# Finding a crystal with a chosen band gap among crystals that contain titanium

Here we have 12 crystals that contain titanium, and we look for one with a band gap of 1.391 eV, within 0.100 eV. The band gap is calculated for one candidate at a time with LDA in GPAW. The table below lists the mean nearest-neighbour distance for each candidate, taken from earlier calculations.

| candidate | structure | mean nearest-neighbour distance (Å) |
|---|---|---|
| TiCoP | half-Heusler | 2.318 |
| CdTiO3 | R-3 | 1.932 |
| TiZnIr2 | P4/mmm | 2.611 |
| TiFe8W2Mo | P3m1 | 2.389 |
| TiSi3Ge4 | P-43m | 2.412 |
| MgTiB2O6 | R-3 | 1.502 |
| TiSnPb2O6 | I4/m | 2.084 |
| KLaTi2O6 | Fm-3m | 2.086 |
| TiOs | CsCl type | 2.630 |
| Li4TiNb3 | Im-3m | 2.654 |
| Ti4TaNbAl9Mo | Pmmm | 2.754 |
| TiAlAu | half-Heusler | 2.595 |

Earlier results for crystals that contain titanium show that those with a larger mean nearest-neighbour distance mostly have a smaller band gap. We use this to guide our choice.

The first candidate is MgTiB2O6, which gives 3.022 eV. That is too high, so next we try a crystal with a larger mean nearest-neighbour distance: CdTiO3, whose mean nearest-neighbour distance is 1.932 Å. It gives 3.047 eV. CdTiO3 moved us away from the target, which the rule of thumb did not predict. This shows that the mean nearest-neighbour distance is only part of the story. We continue the search. We are above the target, which points to a larger mean nearest-neighbour distance. The next candidate is TiFe8W2Mo, with a mean nearest-neighbour distance of 2.389 Å, and it gives 0.000 eV. The linear estimate from the last two results is a mean nearest-neighbour distance of about 2.180 Å. Among those left, KLaTi2O6 is nearest at 2.086 Å, and its result is 1.782 eV. To bring the value down, we go to a crystal with a larger mean nearest-neighbour distance: TiCoP, at 2.318 Å. This gives 1.393 eV. We have found our crystal, so the search is finished.